The volume per atom of Si2GeSnC2 (Imm2) is to be brought to 14.70 Å³, within 0.05 Å³, by choice of the pressure. Runs at several settings are calculated with r2SCAN in VASP 6.6.1. The runs are restricted to 0, 3, 6 and 9 GPa.

The search is started at 6 GPa, where 14.44 Å³ results. It is known that pressure lowers the volume per atom. With the current value too low, the search was therefore moved to 0 GPa, which gave 15.07 Å³. About 3.5 GPa is obtained as a linear estimate from the last two runs. 3 GPa is the nearest setting available, and 14.73 Å³ is found there. The target of 14.70 Å³ is reached within the tolerance. No further settings were tried.